Among 11 crystals of space group R3m, we looked for one with an elastic constant C33 of 103.4 GPa, within 2.0 GPa. The elastic constant C33 was calculated with PET-OMat-S in UPET 0.3.1, candidate by candidate. The table shows the mean nearest-neighbour distance of the candidates, as found in earlier calculations.

| candidate | mean nearest-neighbour distance (Å) |
|---|---|
| ZnCdTe2 | 2.7275 |
| NaBiSeS | 2.9119 |
| CdRuP2 | 2.3223 |
| MgAl4As4Se | 2.4850 |
| VInAsN | 2.2548 |
| Al2SbAs | 2.5413 |
| Al4CoAs4Se | 2.4532 |
| AlIn3BiAs3 | 2.6692 |
| MgZn3CdS5 | 2.3877 |
| GePbTeS | 2.8469 |
| In5As2P3 | 2.5993 |

Earlier results for crystals of space group R3m showed a pattern. Those with a larger mean nearest-neighbour distance mostly had a lower elastic constant C33. This guided the choice.

Al2SbAs was calculated first. The elastic constant C33 was 114.4 GPa.

That was too high. So a crystal with a larger mean nearest-neighbour distance came next: In5As2P3, with 2.5993 Å. It gave 105.3 GPa.

This was the crystal we were looking for. The search stopped.